# Search for a target substitution energy among bismuth-doped crystals

Among 12 bismuth-doped crystals, a crystal is sought whose substitution energy equals 2.2 eV, within 0.2 eV. Each candidate is calculated in turn with PBEsol in VASP 6.6.1. Known from earlier calculations, the distance to the site's neighbours of the candidates is as follows.

| candidate | crystal structure | defect | mean distance to neighbours (Å) |
|---|---|---|---|
| AlB2Sb2As | P3m1 | Bi-doped, cell of 24 atoms | 2.370 |
| MnCuSb | I-4m2 | Bi-doped, cell of 24 atoms | 2.648 |
| Zr3HfN4 | Cmmm | Bi-doped, cell of 32 atoms | 2.379 |
| MoTe2 | – | Bi-doped, sheet, cell of 36 atoms | 2.864 |
| Zn3Cd2Te2Se3 | R3m | Bi-doped, cell of 30 atoms | 2.665 |
| Sn2TeS | R-3m | Bi-doped, cell of 28 atoms | 3.018 |
| Si2GeSnO8 | Pm | Bi-doped, cell of 48 atoms | 2.146 |
| SnSiO4 | Cmmm | Bi-doped, +2% biaxial strain in the (001) plane, cell of 24 atoms | 2.171 |
| Si5C3 | Pm | Bi-doped, cell of 32 atoms | 2.251 |
| Mg2HgSeS2 | P3m1 | Bi-doped, cell of 24 atoms | 2.784 |
| Si2GeC | P3m1 | Bi-doped, cell of 36 atoms | 2.567 |
| TaNbN2 | P-6m2 | Bi-doped, cell of 48 atoms | 2.406 |

For bismuth-doped crystals, earlier results indicate that the substitution energy is mostly lower where the distance to the site's neighbours is larger. This trend guides the choice. The first candidate is Bi-doped Mg2HgSeS2, with a calculated substitution energy of 1.9 eV. The value is below the target. Moving to a smaller distance to the site's neighbours, the search turns to Bi-doped Zn3Cd2Te2Se3 (2.665 Å), which gives 2.2 eV. With this value inside the tolerance, the search is complete after two runs.